## The density of MgSe (rock salt) as a function of biaxial strain in the (001) plane: search for the target value

Sought is the biaxial strain in the (001) plane at which MgSe (rock salt) has a density of 4.224 g/cm³, within 0.010 g/cm³. Calculations with PBE+D3(BJ) in ABINIT are used. Calculations can be carried out only at -1.2, 0, +1.2 and +2.4 %.

The first run, at -1.2 %, gives 4.373 g/cm³. It is known that stretching a crystal usually lowers its density. With the current value too high, 0 % was therefore chosen next, and 4.294 g/cm³ was obtained. A linear estimate from the last two runs puts the target near +1.1 %. At +1.2 %, the closest setting available, 4.217 g/cm³ is obtained. With this, 4.224 g/cm³ is matched within the tolerance after three runs, and the search is closed.